The task is to find which of 13 crystals that contain gallium has a shear modulus of 157.7 GPa, to within 2.0 GPa. The shear modulus is calculated for one candidate at a time with PET-MAD-S 1.6 in UPET.

Earlier calculations give the following values of volume per atom for the candidates.

| candidate | structure | volume per atom (Å³) |
|---|---|---|
| Al2GaSbAs2 | I-4m2 | 25.006 |
| GaIn3N4 | P-43m | 14.438 |
| Al5Ga3As4P4 | Cm | 22.086 |
| AlGa6InAs8 | I-42m | 23.489 |
| Al2Ga2InSb5 | R3m | 30.351 |
| GaBP2 | Pmc2_1 | 15.563 |
| ScAlGaN3 | C2/c | 9.680 |
| Ga3SbAs2 | Imm2 | 24.713 |
| Al2GaAsN2 | Cm | 13.829 |
| AlGaRh2 | R-3m | 13.341 |
| Al2GaAs3 | I-4m2 | 22.893 |
| Ga2CS | P3m1 | 16.018 |
| Ga3SbAsP | Cm | 23.723 |

Earlier results for crystals that contain gallium show that those with a larger volume per atom mostly have a lower shear modulus. This guides the choice of candidates.

The first calculation, for Ga3SbAsP, yields 39.3 GPa.

The value falls short of the target. We therefore moved to ScAlGaN3, whose volume per atom is smaller at 9.680 Å³, and obtained 157.0 GPa.

That identifies the crystal sought. The search is complete after two runs.